Volume per atom of HfSeS (P3m1) as a function of biaxial strain in the (0001) plane

The aim is to find the biaxial strain in the (0001) plane at which the volume per atom of HfSeS (P3m1) reaches 23.06 Å³, within 0.03 Å³. This is determined by calculations with PBE+D3(BJ) in VASP. Runs are restricted to the settings -0.5, 0, +0.5 and +1 %.

At 0 %, the first run yields 22.86 Å³.
At this stage the result was too low. It is known that stretching a crystal usually gives it more volume. Accordingly, the search moved to +0.5 %, where the calculated value was 23.04 Å³.
This satisfies the tolerance. In total the search comprised two runs.